Our aim is to find the pressure at which ZnSiN2 (R-3m) has a maximum zone-centre phonon frequency without LO shift of 736.78 cm⁻¹, within 1.00 cm⁻¹. To this end we carry out a series of PBEsol calculations in VASP. In answering this, we are restricted to the settings at which a run can be made, namely 0, 2, 4, 6 and 8 GPa.

The search opens with a run at 0 GPa, which gives 722.14 cm⁻¹.

The first run was made at one end of the range of settings, and its value came out too low. Only settings on one side of it are left to try, so we turn next to 4 GPa, which gives 736.44 cm⁻¹.

That falls within the tolerance, so no further runs are needed, and the search is complete after two runs.